Among 16 crystals that contain barium, I searched for an elastic constant C13 of 96 GPa within 3 GPa, running PBEsol in the unnamed code for one candidate at a time.

The table lists the mean nearest-neighbour distance for each candidate, from previous calculations.

```
candidate    structure  mean nearest-neighbour distance (Å)
Ba2AlSbO6       P4/mmm                                2.126
BaAs             P-6m2                                2.965
Ba3Bi2O6        I4/mmm                                2.306
BaCuSn3           I4mm                                2.819
Ba2Ag2AsP        P-6m2                                2.862
Ba3In2O6        I4/mmm                                2.240
Ba8Sb4H2O       I4/mmm                                2.901
Ba3HfTi2O9       P-3m1                                2.153
Ba2Ti3PbO9       P-3m1                                2.138
Ba2ScTaO6       P4/mmm                                2.160
Ba2Ca3As2O2     I4/mmm                                2.679
BaPbO2            R-3m                                2.297
BaNiIr2            R3m                                2.598
BaI2             P-62m                                3.502
BaTaS3        P6_3/mmc                                2.654
BaNbSb2         I4/mmm                                3.023
```

Earlier results for crystals that contain barium show that those with a larger mean nearest-neighbour distance mostly have a lower elastic constant C13. That guides the choice here. Ba2Ag2AsP first: 32 GPa. Below target, so the next candidate has a smaller mean nearest-neighbour distance: Ba2AlSbO6 at 2.126 Å. It gives 95 GPa. This crystal meets the target within the tolerance. Total: two runs.